Sheets that contain zirconium screened for a target minimum direct gap

Which of 15 sheets that contain zirconium has a minimum direct gap of 1.72 eV, to within 0.06 eV? Candidates are calculated one after another with LDA in SIESTA. The mean nearest-neighbour distance of each candidate is known from earlier calculations and is listed below.

```
candidate,form,mean nearest-neighbour distance (Å)
ZrNCl,2 layers,2.313
Zr2BrN2Cl,2 layers,2.340
ZrSn3S8,2 layers,2.560
ZrIN,single layer,2.392
Zr3TeSeS4,single layer,2.580
ZrSe2,4 layers,2.671
Zr2HfSe6,2 layers,2.651
ZrSeS2,2 layers,2.411
Zr2As2BrCl,single layer,2.637
ZrS2,2 layers,2.535
ZrPtSnSe6,single layer,2.571
ZrHfS4,4 layers,2.516
ZrMo2O8,single layer,1.783
ZrTiP2Cl2,single layer,2.448
ZrHfSe4,2 layers,2.647
```

The search is guided by earlier results for sheets that contain zirconium: in these, a larger mean nearest-neighbour distance is mostly accompanied by a smaller minimum direct gap.

The initial calculation, for ZrSeS2, returns 0.54 eV.

With the value too low, ZrMo2O8 is chosen next for its smaller mean nearest-neighbour distance of 1.783 Å. The calculation returns 3.22 eV.

With the value too high, ZrNCl is chosen next for its larger mean nearest-neighbour distance of 2.313 Å. The calculation returns 2.07 eV.

Too high, so ZrIN is tried next, with a larger mean nearest-neighbour distance of 2.392 Å. Its result is 1.19 eV.

Linear estimation from the two latest results points to a mean nearest-neighbour distance near 2.344 Å. The remaining candidate closest to this is Zr2BrN2Cl (2.340 Å), for which the result is 1.73 eV.

This crystal therefore meets the target of 1.72 eV within the tolerance and is the one sought.